This section follows a search through 10 point defects in crystals that contain nitrogen for a defect formation energy of 3.3 eV, with a tolerance of 0.3 eV, where each candidate was calculated in turn with MACE-MPA-0 in MACE 0.3.16.

The following table gathers the outward shift of the neighbours of the candidates, taken from earlier calculations.

| candidate | crystal structure | defect | mean outward shift of neighbours (Å) |
|---|---|---|---|
| Si3Ge3N8 | P-6 | Si vacancy, cell of 27 atoms | 0.06 |
| CrWMo2N4 | P3m1 | Mo vacancy (site 2 of 2), cell of 31 atoms | 0.00 |
| Ti2AlN | P6_3/mmc | Ti vacancy, cell of 31 atoms | 0.04 |
| YScAlN3 | Pm | Al vacancy (6-fold site), cell of 23 atoms | 0.15 |
| ZrHfNbN3 | Imm2 | Nb-on-Hf antisite, cell of 30 atoms | 0.09 |
| SiGe3Sn2N8 | C2/m | N vacancy (next to 1 Ge, 1 Si and 2 Sn), cell of 27 atoms | -0.03 |
| Sc3Ga2InN6 | Cm | Sc vacancy (site 2 of 3), cell of 23 atoms | 0.13 |
| Ti2BrN2Cl | – | Ti vacancy (site 2 of 2), sheet, cell of 23 atoms | 0.16 |
| Ga4PN3 | P-43m | N-on-P antisite, cell of 64 atoms | -0.24 |
| Mg4Si3SnN8 | P-4 | N vacancy (next to 1 Si), cell of 31 atoms | 0.14 |

Earlier results for point defects in crystals that contain nitrogen show that those with a larger outward shift of the neighbours mostly have a higher defect formation energy, and this guided the choice of candidates.

The Ti vacancy in Ti2BrN2Cl is taken first, and its defect formation energy comes to 8.1 eV. To bring the value down, the search moves to a smaller outward shift of the neighbours and takes the Mo vacancy in CrWMo2N4 (0.00 Å), which gives 1.0 eV. A linear estimate from the two latest results places the target near an outward shift of the neighbours of 0.05 Å, so the Si vacancy in Si3Ge3N8, whose outward shift of the neighbours of 0.06 Å is the closest among those remaining, is next. It gives 11.4 eV. From a straight line through the last two results, the target should lie at an outward shift of the neighbours of about 0.01 Å. Among the remaining crystals, the Ti vacancy in Ti2AlN, at 0.04 Å, is closest and gives 3.4 eV. This crystal meets the target within the tolerance and ends the search.